# A crystal with a given volume per atom among crystals of space group P-1

Which of 11 crystals of space group P-1 has a volume per atom of 14.0 Å³, within 1.0 Å³? The volume per atom is calculated with PBE in the unnamed plane-wave code, one candidate at a time. The mean atomic mass of each candidate is already known and is listed below.

```
candidate  mean atomic mass (u)
Na3AlO3                   20.56
TiTaAlWC4                 60.96
B6N                       11.27
Os                       190.23
Hg                       200.59
MgI2                      92.70
CaB6                      14.99
Sc4Si                     41.58
YAuC2N2                   56.32
Br                        79.90
Na                        22.99
```

For crystals of space group P-1, earlier results link mean atomic mass and volume per atom: where the mean atomic mass is higher, the volume per atom is mostly larger. This trend guides the choice.

The calculation for Hg, the first candidate, gives 31.0 Å³. The value exceeds the target. A crystal with a lower mean atomic mass is next, MgI2 with 92.70 u, and it gives 51.6 Å³. Against the rule of thumb, MgI2 moved the value away from the target. The mean atomic mass alone does not decide the outcome. To bring the result down, we pick a crystal with a lower mean atomic mass, namely B6N at 11.27 u. The calculation gives 9.6 Å³. Joining the last two results by a straight line gives a mean atomic mass of about 19.80 u. Among those left, Na3AlO3, at 20.56 u, is nearest. Its result is 14.0 Å³. That meets the tolerance. The search ends here after four runs.